Which of 13 films with (11-20) faces has a surface energy of 2.059 J/m², within 0.100 J/m²? Calculations with PET-OMAD-S in UPET are run for one candidate at a time. The starting point is the mean nearest-neighbour distance of each candidate, taken from earlier calculations. The table lists them.

```
candidate           crystal structure   film  mean nearest-neighbour distance (Å)
MoN(11-20)                    WC type  7.2 Å                               2.0952
ScAlN2(11-20)                     R3m  6.6 Å                               1.8943
CdSnAs2(11-20)                   R-3m  4.0 Å                               2.5262
VSiC2(11-20)                      R3m  9.3 Å                               1.8617
GeSn2Pb3(11-20)                  P3m1  9.5 Å                               2.8214
Al2GaN3(11-20)                  P-3m1  5.8 Å                               1.9196
Al2In3P5(11-20)                   R3m  8.2 Å                               2.4129
Al2GaIn2As5(11-20)                R3m  4.2 Å                               2.4684
CdHg4Te4Se(11-20)                 R3m  4.6 Å                               2.6975
Ga3In2As4P(11-20)                 R3m  6.1 Å                               2.4500
Hg2SeS(11-20)                    P3m1  8.5 Å                               2.5090
Zr2Ti2C3N(11-20)                 R-3m  7.9 Å                               2.1154
SrAl2Si2(11-20)                 P-3m1  4.2 Å                               2.5810
```

Earlier results for films with (11-20) faces show that the mean nearest-neighbour distance and the surface energy mostly move in opposite directions. This trend guides the choice of candidates.

1. For the first candidate, Ga3In2As4P(11-20), the surface energy is 0.628 J/m².
2. This result is too low. A crystal with a smaller mean nearest-neighbour distance is taken next. This is MoN(11-20), with a mean nearest-neighbour distance of 2.0952 Å, and it gives 2.110 J/m².

This crystal is therefore the one sought, and the search ends.